## Finding the strain along [11-20] under uniaxial stress that gives LaTiAl4 (P6/mmm) a chosen maximum zone-centre phonon frequency without LO shift

In this search, the setting that changes is the strain along [11-20] under uniaxial stress, and the goal is a maximum zone-centre phonon frequency without LO shift of 361.7 cm⁻¹ for LaTiAl4 (P6/mmm), within 0.5 cm⁻¹. All runs use PET-MAD-S 1.6 in UPET. The calculations can only be carried out at a fixed set of settings, namely 0, +1.5, +3 and +4.5 %.

The first run, at 0 %, gives 366.4 cm⁻¹.

The first run already used a setting at one end of the available range, and its result came out too high. That leaves only settings on one side to try, so the next run uses +1.5 %. It gives 361.6 cm⁻¹.

That result lies within the tolerance, and the search ends here, after two runs.

Between the calculated points, the exact value of 361.7 cm⁻¹ would fall at roughly +1.47 %.